The question is which thickness of a film with (11-20) faces brings the mean nearest-neighbour distance of Na3LiS4 (P-6m2) to 2.4201 Å within 0.0020 Å. I calculate this with PET-OMAD-S in UPET. The available settings are 4.3, 6.5, 8.6 and 10.8 Å, and I have no runs between them.

The first run, at 6.5 Å, gives 2.3971 Å. This is below the target, and one run does not show which way to move. A second run at 8.6 Å gives 2.4068 Å.

The last step helped but not enough, so I go on to 10.8 Å, which gives 2.4193 Å. This is within the tolerance, so I stopped after three runs.